**Selection of crystals that contain indium by maximum zone-centre phonon frequency without LO shift**

The search seeks, among 9 crystals that contain indium, one with a maximum zone-centre phonon frequency without LO shift of 191.0 cm⁻¹ to within 20.0 cm⁻¹, calculating each candidate in turn with HSE06 in the unnamed code.

The mean nearest-neighbour distance of each candidate, known from earlier calculations, is listed below.

| candidate | structure | mean nearest-neighbour distance (Å) |
|---|---|---|
| AlGa4InN6 | Cmmm | 2.07 |
| Sc3InN | Pm-3m | 2.41 |
| Y3InN | Pm-3m | 2.60 |
| Er3InN | Pm-3m | 2.57 |
| AlGaInSb3 | Cm | 2.69 |
| InSn | NiAs type | 3.09 |
| InAg5 | P-62m | 2.95 |
| InNi3N | Pm-3m | 2.07 |
| InPd5 | P-62m | 2.80 |

The choice is guided by earlier results for crystals that contain indium, in which the maximum zone-centre phonon frequency without LO shift is mostly lower where the mean nearest-neighbour distance is larger.

For Er3InN, the first candidate, the maximum zone-centre phonon frequency without LO shift comes out as 406.5 cm⁻¹. Too high, so the search turns to a larger mean nearest-neighbour distance, choosing InAg5 (2.95 Å), which gives 152.8 cm⁻¹. A straight line through the last two results puts the target at a mean nearest-neighbour distance of about 2.89 Å. Of those left, InPd5 comes nearest (2.80 Å) and gives 204.6 cm⁻¹. This crystal meets the criterion, and the search concludes after three runs.